Among 11 crystals of four elements I want to find one with a density of 4.64 g/cm³, within 0.20 g/cm³. The density is computed with SevenNet-0 in SevenNet 0.13.0 for one candidate after another. I already know the mean atomic mass of all candidates. Here it is:

```
candidate	structure	mean atomic mass (u)
Zr2TiSiO8	I-4	32
NaLiNb2O6	R32	31
HfSi2GeO8	I-4m2	36
Hf5AlSiC3	R3m	98
SnPbSO2	P4/mmm	78
Zr2HfNbO8	Amm2	48
TaVBi2O8	I-4m2	65
MnFeCoPt	Pmmm	91
ZrHfSn2O8	P-1	53
Zr2HfSiO8	Cm	43
ZnCdSiO4	Imma	39
```

Earlier results for crystals of four elements show that those with a higher mean atomic mass mostly have a higher density. I use this to guide my choice.

My first choice is SnPbSO2, with a result of 7.45 g/cm³. The result is too high. The next candidate should have a lower mean atomic mass, so I take Zr2HfNbO8, with 48 u, and obtain 7.04 g/cm³. Too high, then. I move to NaLiNb2O6, whose mean atomic mass is lower at 31 u, and get 4.37 g/cm³. From a linear estimate based on the last two results, the target should lie near a mean atomic mass of 33 u. The closest remaining candidate is Zr2TiSiO8 (32 u). It gives 5.05 g/cm³. Let me sum up where the search stands after four runs. Judging by the results and the rule I followed, the mean atomic mass I need lies between 31 u and 32 u. No candidate left untried has a mean atomic mass in that window. The best I found was 4.37 g/cm³, for NaLiNb2O6.